**Screening crystals that contain antimony for a target volume per atom**

Which of these 12 crystals that contain antimony has a volume per atom of 21.016 Å³, within 0.500 Å³? We calculate the volume per atom one candidate at a time, using r2SCAN in the unnamed plane-wave code.

Candidates and their known mean atomic mass:

\begin{tabular}{lr}
\hline
candidate & mean atomic mass (u) \\
\hline
Ga4Sb3As (P-43m) & 89.9 \\
NiSb (CsCl type) & 90.2 \\
ZrSb2 (fluorite) & 111.6 \\
SbP2 (P4/nmm) & 61.2 \\
In4SbAs3 (P-4m2) & 100.7 \\
PtSb2 (Pa-3) & 146.2 \\
SbP (rock salt) & 76.4 \\
YSb (rock salt) & 105.3 \\
InSb (rock salt) & 118.3 \\
KSrZrSbO6 (F-43m) & 43.6 \\
SbS (R-3m) & 76.9 \\
EuCd2Sb2 (P-3m1) & 124.1 \\
\hline
\end{tabular}

The choice follows a trend seen in earlier results. For crystals that contain antimony, those with a higher mean atomic mass mostly have a larger volume per atom.

We start with ZrSb2. Result: 28.691 Å³. Too high. Next is a crystal with a lower mean atomic mass: SbS, at 76.9 u. It gives 22.821 Å³. The last two results, on a straight line, point to a mean atomic mass of about 66.2 u. SbP2 (61.2 u) is nearest and gives 20.847 Å³. This is the crystal that was looked for. The search ends after three runs.